For GaAlN2 (R-3m), the mean nearest-neighbour distance depends on the strain along [0001] under uniaxial stress. Runs with PBEsol in Quantum ESPRESSO are used to find where it equals 2.054 Å, within 0.001 Å. Calculations can be run only at the settings -0.8, 0, +0.8 and +1.6 %.

We begin at -0.8 %. The result is 2.050 Å.

The current value is too low. Since stretching a crystal usually moves its atoms apart, the setting should move accordingly. The next run uses 0 %. Its value is 2.054 Å. The result falls within the tolerance around the target. The search is complete after two runs.